**Searching crystals that contain calcium for a chosen bulk modulus**

The question here is which of 14 crystals that contain calcium has a bulk modulus of 58 GPa, within 6 GPa. The bulk modulus is calculated one candidate at a time with PBE in SIESTA.

For each candidate, the mean nearest-neighbour distance has been calculated before, and the values are given in the table below.

| candidate | mean nearest-neighbour distance (Å) |
|---|---|
| BaSrCa2F8 (P2/m) | 2.42 |
| CaCdGeSe3 (P-6) | 2.75 |
| CaTiO3 (cubic perovskite) | 2.11 |
| CaCuO2 (P4/mmm) | 2.09 |
| SrCa4La3 (Im-3m) | 3.74 |
| Ca2AsH (P4/mmm) | 2.56 |
| SrCa3 (Cu3Au type) | 3.93 |
| CaMn2AsP (P3m1) | 2.50 |
| SrCaPBr (P4/mmm) | 3.02 |
| CaAuAs (P6_3/mmc) | 2.82 |
| SrCa (CsCl type) | 3.91 |
| CaRuO3 (cubic perovskite) | 2.12 |
| Ca4Li2CdAg (R-3m) | 3.27 |
| CaLa (CsCl type) | 3.70 |

Among crystals that contain calcium, the bulk modulus has mostly been found to decrease as the mean nearest-neighbour distance becomes larger in earlier results, so this helped decide which candidate to try next. The first calculation is for CaCdGeSe3 and gives 42 GPa. The result lies below the target, so Ca2AsH is tried next, as its mean nearest-neighbour distance is smaller (2.56 Å). It gives 43 GPa. Since the result is below the target, a crystal with a smaller mean nearest-neighbour distance is chosen next. This is BaSrCa2F8, whose mean nearest-neighbour distance is 2.42 Å, and it gives 75 GPa. A straight line through the two latest results points to a mean nearest-neighbour distance near 2.49 Å. The remaining candidate closest to this is CaMn2AsP (2.50 Å). The calculation yields 60 GPa. Since this lies within the tolerance, this crystal is the one being searched for.